**Search over biaxial strain in the (001) plane for a target band gap of RbAlO2 (Fd-3m)**

The task was to determine at which biaxial strain in the (001) plane RbAlO2 (Fd-3m) has a band gap of 5.017 eV to within 0.008 eV. I answered it with HSE06@PBE runs in GPAW. The crystal structures were relaxed beforehand with PBEsol. The available settings are limited to 0, +0.8, +1.6 and +2.4 %, and I have no runs at any other value.

Starting point: 0 %, result 5.111 eV. Because the first result was too high at the extreme setting, only one side of the range is left to search. I took +0.8 % next and obtained 5.069 eV. The linear estimate from the two latest runs is +1.79 %. Taking the nearest setting, +1.6 %, I obtained 5.015 eV. With 5.015 eV at +1.6 %, the target of 5.017 eV is met after three runs.